**Searching crystals of two elements for a target elastic constant C11**

Here the question is which of 11 crystals of two elements gives an elastic constant C11 of 539 GPa. A deviation of 10 GPa is allowed. The elastic constant C11 is calculated candidate by candidate, using PW91 in VASP.

The formation energy of every candidate is known from earlier calculations. Here they are.

| candidate | structure | formation energy (eV/atom) |
|---|---|---|
| AlCo | CsCl type | −0.633 |
| SiGe | zinc blende | 0.036 |
| HfRu | CsCl type | −0.805 |
| GaRu | CsCl type | −0.261 |
| CrSi2 | P6_222 | −0.304 |
| TaNb | CsCl type | 0.001 |
| FeRu | CsCl type | 0.192 |
| TiRu | CsCl type | −0.759 |
| AlRu | CsCl type | −0.660 |
| ZrN | rock salt | −1.806 |
| GeTe | R3m | −0.101 |

For crystals of two elements, earlier results link two properties. When the formation energy is higher, the elastic constant C11 is mostly lower. The search follows this trend.

Start with AlCo. The calculation gives 280 GPa. The value is too low. The next crystal, ZrN, has a lower formation energy: −1.806 eV/atom. It gives 534 GPa. The search ends here. This crystal is the one sought.